### A search over strain along [11-20] under uniaxial stress for a chosen volume per atom of Si3N4 (P6_3/m)

The aim was to find the strain along [11-20] under uniaxial stress at which the volume per atom of Si3N4 (P6_3/m) reached 10.768 Å³, within 0.010 Å³. This was done with PBE calculations in VASP. Runs were possible at 0, +1.5, +3 and +4.5 % and at no intermediate or further settings.

At 0 %, the first run gave 10.620 Å³. At this stage the result was too low. It is known that stretching a crystal usually gives it more volume, so the search moved to +3 %. There the value was 10.768 Å³. This was within the tolerance, and the search ended there.